Screening crystals that contain phosphorus for a wanted minimum direct gap

Among 13 crystals that contain phosphorus, one with a minimum direct gap of 0.274 eV (tolerance 0.050 eV) is sought. Each candidate is calculated in turn with PBE in GPAW 26.7.0. All structures had been relaxed with PBEsol first.

The mean atomic mass, already known, is listed for each candidate:

| candidate | structure | mean atomic mass (u) |
|---|---|---|
| Al3Ga3As4P2 | P3m1 | 54 |
| Al2In2AsP3 | Pm | 56 |
| AlInAsP | Pmm2 | 62 |
| GaInAsP | R3m | 73 |
| Ga5SbP4 | I-4 | 59 |
| Al2AsP | Pmc2_1 | 40 |
| SrZn2P2 | P-3m1 | 56 |
| Ga2AsP | C2/m | 61 |
| Al3GaP4 | Cm | 34 |
| BP | wurtzite | 21 |
| AgP2 | P2_1/c | 57 |
| Ga5InAs3P3 | Pm | 65 |
| In3AsP2 | I-4m2 | 80 |

Among crystals that contain phosphorus, a higher mean atomic mass has mostly gone with a smaller minimum direct gap in earlier results, and the choice follows this.

GaInAsP comes first and yields 0.422 eV. Too high. Next is In3AsP2, whose mean atomic mass is higher (80 u). Result: 0.306 eV. This crystal is therefore the answer, found after two runs.